**Finding the biaxial strain in its plane that gives CrCl3 (single layer) a chosen minimum optical phonon frequency**

Here we search for one setting. What biaxial strain in its plane brings the minimum optical phonon frequency of CrCl3 (single layer) to 101.62 cm⁻¹? We accept any result within 0.40 cm⁻¹. The runs use GPAW with PBEsol. Our choice is limited to -1.5, 0, +1.5 and +3 %. Any other setting is outside what we can compute.

Our starting point is 0 %. There the value is 107.35 cm⁻¹. We are too high, and one point says nothing about the slope. Next we run at -1.5 %, and get 109.94 cm⁻¹. A linear estimate gives about +3.3 %. We pick +3 %, the closest available setting. The run gives 101.44 cm⁻¹. The result lies within the tolerance. The search is over after three runs.